# Which of the crystals of space group Pmc2_1 comes closest to a target shear modulus

Among 10 crystals of space group Pmc2_1, which one reaches a shear modulus of 49.26 GPa, within 4.00 GPa? Candidates are calculated one by one with PBEsol in the unnamed plane-wave code.

Based on earlier calculations, the candidates have the following formation energy:

| candidate | formation energy (eV/atom) |
|---|---|
| PtIrSi2 | -0.791 |
| Ba2Cl3F | -2.948 |
| ZrTiO4 | -3.177 |
| VCo2WSi2 | -0.571 |
| TiSiO4 | -2.925 |
| PdIrGe2 | -0.454 |
| MoSnO5 | -1.620 |
| Al4RuOs | -0.507 |
| NiPdSiGe | -0.505 |
| Th2SiGe | -0.739 |

The choice is guided by a trend seen in earlier results for crystals of space group Pmc2_1: a higher formation energy mostly goes with a higher shear modulus. I began with MoSnO5 and got a shear modulus of 11.70 GPa. To bring the value up, VCo2WSi2 is next, as its formation energy is higher (-0.571 eV/atom). The result is 131.22 GPa. That is too high, so a crystal with a lower formation energy comes next: PtIrSi2, whose formation energy is -0.791 eV/atom. It gives 102.34 GPa. So the search ends without a match. Going by the results so far and the rule that guided the search, the crystal we want should have a formation energy between -1.620 eV/atom and -0.791 eV/atom, but none of the untried candidates lies in that window. The closest I got was MoSnO5, at 11.70 GPa.